**The net spin moment per atom of crystals of space group R-3m that contain lead and the search for a match**

Calculations with PBEsol, run in the unnamed plane-wave code, are used here to find which of 8 crystals of space group R-3m that contain lead has a net spin moment per atom of 1.144 μB, within a tolerance of 0.010 μB, testing one candidate at a time.

Here is the volume per atom for each candidate, as found in earlier calculations.

```
candidate,volume per atom (Å³)
Cs4MoPbCl12,30.4
RePbF6,13.8
Tl4MoPbCl12,26.6
Mn2GaCo4Pb,12.4
VPbO2,14.2
K4MoPbCl12,27.2
Rb4MoPbCl12,28.3
Ca3Ce3CdPb,28.7
```

Among crystals of space group R-3m that contain lead, a larger volume per atom has mostly gone together with a smaller net spin moment per atom in earlier results, and the search makes use of this. The first candidate is K4MoPbCl12, whose net spin moment per atom comes out at 0.105 μB. This is too low, so the next candidate should have a smaller volume per atom: RePbF6, with 13.8 Å³. It gives 0.375 μB. Too low, so we move to a smaller volume per atom. The choice is Mn2GaCo4Pb, whose volume per atom is 12.4 Å³, and its result is 1.147 μB. With this, the target of 1.144 μB is met within the tolerance, and the search among the crystals is over.